The search covers 10 crystals that contain silicon for an effective electron mass of 0.47 mₑ ± 0.01 mₑ. Each candidate is calculated separately with LDA in CP2K. All structures had been relaxed with PBEsol before these calculations. Earlier calculations give the minimum direct gap for each candidate:

| candidate | minimum direct gap (eV) |
|---|---|
| SiSnC2 (P3m1) | 2.504 |
| Si3GeSn2N8 (Pm) | 2.186 |
| Ge2SiN4 (I-42d) | 2.727 |
| ZrSiC2 (R3m) | 0.952 |
| SiGeSnO6 (P1) | 3.005 |
| Si3N4 (P6_3/m) | 4.315 |
| In2SiGeO7 (Cm) | 2.338 |
| SiGe5N8 (I-4) | 2.200 |
| SiC3O8 (C2) | 6.537 |
| SiGe3O8 (C2) | 3.660 |

For crystals that contain silicon, earlier results link a larger minimum direct gap to a larger effective electron mass in most cases. This trend guides which candidate comes next. Starting with SiSnC2, the calculated effective electron mass is 0.38 mₑ. Ge2SiN4 follows, chosen for its larger minimum direct gap of 2.727 eV. Result: 0.33 mₑ. Ge2SiN4 shifted the value the wrong way. Minimum direct gap does not account for everything here. To raise the value, SiGeSnO6 (minimum direct gap 3.005 eV, so larger) is tried: 0.47 mₑ. This is close enough to 0.47 mₑ. The crystal sought has been found after three runs.